The pressure is sought at which Cs2Zn3SeN2 (P6/mmm) has a minimum direct gap of 0.559 eV (tolerance 0.020 eV). Runs are done with rSCAN in GPAW 26.7.0. Prior to these calculations, all structures had been relaxed with PBE. The search is confined to 0, 1.5, 3 and 4.5 GPa, since runs are possible at these settings only.

Run 1 at 4.5 GPa: 0.999 eV. With 1.5 GPa, the next run gives 0.726 eV. This follows from the first run, which used the outermost setting and returned a value that was too high, so only one side of the range was left to search. Fitting a straight line to the last two results puts the target near -0.3 GPa. A run at 0 GPa, the nearest available setting, yields 0.551 eV. This agrees with the target within tolerance, which ends the search.